# Density of Na3Sb (P6_3/mmc) as a function of pressure

The aim is to find the pressure for which Na3Sb (P6_3/mmc) has a density of 3.32 g/cm³, to within 0.04 g/cm³. Calculations with r2SCAN, carried out in VASP 6.6.1, serve this purpose. Results can be obtained at 0, 2, 4, 6 and 8 GPa, and at no other settings.

The search begins at 2 GPa, where the result is 2.96 g/cm³. The result so far is too low. The relation that pressure raises the density determines the side on which the search continues, and the calculation at 4 GPa yields 3.13 g/cm³.

A linear estimate based on the last two results places the target near 6.2 GPa. The run is therefore made at 6 GPa, the closest available setting, and yields 3.30 g/cm³. With this result the target of 3.32 g/cm³ is met within the tolerance, and the search is complete.

The complete set of runs is given in the table below, in chronological order.

```
pressure (GPa)  density (g/cm³)
2                          2.96
4                          3.13
6                          3.30
```